## Target maximum zone-centre phonon frequency without LO shift among crystals that contain niobium

Using MACE-MPA-0 in MACE 0.3.16, I calculate the maximum zone-centre phonon frequency without LO shift of 13 crystals that contain niobium one at a time until one gives 557.9 cm⁻¹ within 20.0 cm⁻¹.

Earlier calculations provide the mean nearest-neighbour distance for each candidate, as follows.

```
candidate          mean nearest-neighbour distance (Å)
NbCrSiC (P4/mmm)                                 2.260
Nb2Hg (P6_3/mmc)                                 2.789
HfTaNbN3 (I4mm)                                  2.195
ZrTi2NbO8 (I-4m2)                                1.862
NbSiO4 (I4_1md)                                  1.813
TiNbV2O8 (P2/m)                                  1.981
Nb6CN2 (P-3m1)                                   2.181
LaNbS4 (C2/c)                                    2.446
TiNbO4 (P2_1)                                    2.036
TiNbN2 (R-3m)                                    2.139
Hf3NbC4 (R-3m)                                   2.295
NbBiSe4 (Cmmm)                                   2.629
ScNbSn2O6 (Amm2)                                 2.009
```

I chose candidates with this in mind: among crystals that contain niobium, earlier results show that the maximum zone-centre phonon frequency without LO shift is mostly lower where the mean nearest-neighbour distance is larger. My first calculation is for Nb6CN2 and gives 592.8 cm⁻¹. The result is too high. I move to a larger mean nearest-neighbour distance and try NbCrSiC (2.260 Å), which gives 462.9 cm⁻¹. From a straight line through the last two points, the target should lie at a mean nearest-neighbour distance of about 2.202 Å. Among the remaining crystals, HfTaNbN3 at 2.195 Å is closest. It gives 561.2 cm⁻¹. This crystal meets the target of 557.9 cm⁻¹, which ends the search.